The workflow calculates the density of states near the Fermi level of 10 crystals that contain oxygen, one at a time. It stops when a result lies within 0.020 states/eV per atom of 0.591 states/eV per atom. The calculations use RPBE+U in VASP 6.6.1. The calculations start from structures that had already been relaxed with PBEsol.

The table below gives the known mean atomic mass of each candidate.

\begin{tabular}{lrr}
\hline
candidate & structure & mean atomic mass (u) \\
\hline
Ba2CuHgO4 & P4/mmm & 75.35 \\
Ba2MnHgO4 & P4/mmm & 74.27 \\
Ba2CdHgO4 & P4/mmm & 81.46 \\
Ba2CoHgO4 & P4/mmm & 74.77 \\
Sr2TiNbO6 & Fm-3m & 41.20 \\
CrSnO3 & R3c & 43.74 \\
TiBO3 & R-3c & 21.33 \\
HfWO4 & I-4m2 & 71.05 \\
Ba2FeHgO4 & P4/mmm & 74.39 \\
HfVO4 & I-4m2 & 48.90 \\
\hline
\end{tabular}

Earlier results cover crystals that contain oxygen. They show that a higher mean atomic mass mostly comes with a lower density of states near the Fermi level. The workflow uses this to pick candidates. The first calculation is for HfWO4. The density of states near the Fermi level is 0.428 states/eV per atom. The value falls short of the target. A crystal with a lower mean atomic mass is chosen next: HfVO4, at 48.90 u. It gives 0.575 states/eV per atom. The sought crystal has been found. No further candidates are checked.